At which biaxial strain in the (100) plane does the band gap of HfTi2VO8 (Cmm2) come to 0.54 eV? The tolerance is 0.01 eV. To answer this, I ran LAK calculations in VASP 6.6.1. The atomic positions and cells were relaxed with PBEsol beforehand. Results can be computed for -1, -0.5, 0, +0.5 and +1 %, but not for any other setting.

The first run, at -1 %, gives 0.50 eV. The first result, taken at the outermost setting, was under the target. The search can only move one way from there, so -0.5 % followed, giving 0.52 eV. Following a straight line through the last two points, the target lies near 0.00 %. The next run is therefore at 0 %. It gives 0.54 eV. The target of 0.54 eV is met within the tolerance. The search took three runs.

The following table gives each run in the order of calculation.

| strain (%) | band gap (eV) |
|---|---|
| -1 | 0.50 |
| -0.5 | 0.52 |
| 0 | 0.54 |